Minimum optical phonon frequency among crystals of space group P6_3mc

Among 8 crystals of space group P6_3mc, one with a minimum optical phonon frequency of 31 cm⁻¹, within 1 cm⁻¹, was sought. Candidates were calculated one after another with rev-vdW-DF2, using CP2K 2026.2.

Earlier calculations had given the mean nearest-neighbour distance for each candidate, listed in the table below.

| candidate | mean nearest-neighbour distance (Å) |
|---|---|
| WS2 | 2.4297 |
| MoSeS | 2.4678 |
| SnS2 | 2.6250 |
| KSnAs | 2.9540 |
| ZrTeSe | 2.7956 |
| WSeS | 2.4649 |
| KSnSb | 3.1617 |
| KSnP | 2.8573 |

For crystals of space group P6_3mc, earlier results indicated that the minimum optical phonon frequency was mostly higher where the mean nearest-neighbour distance was larger. This rule guided the search.

The search began with MoSeS, which gave 28 cm⁻¹. Too low. The search moved to a larger mean nearest-neighbour distance and chose SnS2, at 2.6250 Å, which gave 32 cm⁻¹. The search ended here, since this was the crystal that had been sought.